Goal: a change in volume per atom of -4.1 % for Si3GeSnC3 (P3m1), within 0.3 %, by choosing the pressure. Method: r2SCAN, run in GPAW. Only the settings 3, 6, 9 and 12 GPa are open to us.

We begin at 3 GPa. The result is -2.0 %. The search starts at the edge of the range of settings. That first value is already too high. So every remaining candidate lies on one side. Next comes 6 GPa. The result is -3.9 %. This falls within the tolerance. No further runs are needed.